To identify a crystal with a Debye temperature of 189.98 K (tolerance 10.00 K) among 11 crystals with the spinel structure, candidates were calculated sequentially with SevenNet-0 in SevenNet 0.13.0. The following table lists the candidates with their mean atomic masses, which are known beforehand.

```json
[
  {"candidate": "ZnAl2O4", "mean atomic mass (u)": 26.19},
  {"candidate": "ZnIn2O4", "mean atomic mass (u)": 51.29},
  {"candidate": "La2CdS4", "mean atomic mass (u)": 74.07},
  {"candidate": "MgIn2O4", "mean atomic mass (u)": 45.42},
  {"candidate": "Cr2NiS4", "mean atomic mass (u)": 41.56},
  {"candidate": "ZnGa2O4", "mean atomic mass (u)": 38.40},
  {"candidate": "Ni2CuS4", "mean atomic mass (u)": 44.17},
  {"candidate": "Sc2CdO4", "mean atomic mass (u)": 38.05},
  {"candidate": "In2FeO4", "mean atomic mass (u)": 49.93},
  {"candidate": "Sc2ZnO4", "mean atomic mass (u)": 31.33},
  {"candidate": "LiMn2Se4", "mean atomic mass (u)": 61.81}
]
```

In earlier results for crystals with the spinel structure, mean atomic mass and Debye temperature mostly change in opposite directions. Candidates are chosen accordingly. The search starts with Sc2ZnO4, which gives 551.98 K. Since the value is above the target, LiMn2Se4 is chosen next for its higher mean atomic mass of 61.81 u. It yields 184.77 K. The crystal therefore matches the target, and no further candidates are needed.